## Locating the pressure that sets the minimum direct gap of Mg2GeSnO6 (R3)

We searched for the pressure at which the minimum direct gap of Mg2GeSnO6 (R3) equals 3.371 eV to within 0.020 eV. All runs used WC as implemented in Quantum ESPRESSO 7.5. Before these calculations, the structures were relaxed with PBEsol, which is a different method. Calculations are available only at 0, 2, 4 and 8 GPa.

At 4 GPa, the first calculation gave 3.462 eV.

The result exceeded the target. A second run at 2 GPa was needed to see which way to move, and it gave 3.380 eV.

This meets the tolerance. In total, the search required two runs.